At which biaxial strain in the (100) plane does the density of GaCdPd10As2 (Pmmm) reach 10.51 g/cm³, within 0.01 g/cm³? We answer this with r2SCAN calculations in VASP. We can run the calculation only at -1, -0.5, 0, +0.5 and +1 %.

The first run, at 0 %, gives 10.46 g/cm³. The value so far is too low. Since stretching a crystal usually lowers its density, the next run moves to −0.5 %, which gives 10.50 g/cm³. Here the result reaches the target of 10.51 g/cm³ within the tolerance, and the search ends.